This section determines, by PBE calculations in SIESTA, the biaxial strain in the (001) plane that brings the volume per atom of ZnAgPt2 (P4/mmm) to 15.357 Å³ within 0.010 Å³. Runs can be performed at -3, -2, -1 and 0 %, and at no other setting.

A first calculation at 0 % returns 15.644 Å³. Present result: too high. Relevant relation: stretching a crystal usually gives it more volume. Next setting: -1 %. Result at -1 %: 15.537 Å³. From the last two runs a linear estimate gives about -2.7 %, so the next run is at -3 %, the nearest setting to it. It returns 15.355 Å³. The tolerance is met, and no further runs are needed. The search took three runs.